Among 10 crystals of three elements, I looked for one with an effective hole mass of 2.0 mₑ to within 0.1 mₑ, running LDA in CP2K 2026.2 on one candidate after the other. The crystal structures were relaxed with PBEsol beforehand, and these calculations use those geometries.

Here is the minimum direct gap of each candidate, taken from earlier calculations:

| candidate | structure | minimum direct gap (eV) |
|---|---|---|
| AlGa5As6 | Cm | 0.36 |
| CaMoS4 | I4_1/a | 0.39 |
| Al3SbAs2 | P3m1 | 0.36 |
| ScGaO3 | R3c | 3.86 |
| Ge2Pb3Te5 | R-3m | 0.55 |
| AlIn2P3 | Cm | 1.16 |
| CsRb3Se6 | Cm | 0.82 |
| Al2GaP3 | P3m1 | 1.91 |
| Ti3N2O3 | Cmc2_1 | 1.76 |
| CaZn2As2 | P-3m1 | 0.39 |

Among crystals of three elements, a larger minimum direct gap has mostly gone with a larger effective hole mass in earlier results, so the next candidate is chosen accordingly.

1. The search begins with CaMoS4, which gives 1.1 mₑ.
2. The last result lies below the target. Going to a larger minimum direct gap, the choice is Al2GaP3 with 1.91 eV, giving 0.3 mₑ.
3. The result for Al2GaP3 moved away from the target, against the rule of thumb, so the minimum direct gap is not all that matters here. The search goes on. Since the value falls short, a candidate with a larger minimum direct gap comes next. That is ScGaO3 (3.86 eV), which gives 1.9 mₑ.

That is within the tolerance, so this crystal is the one being looked for.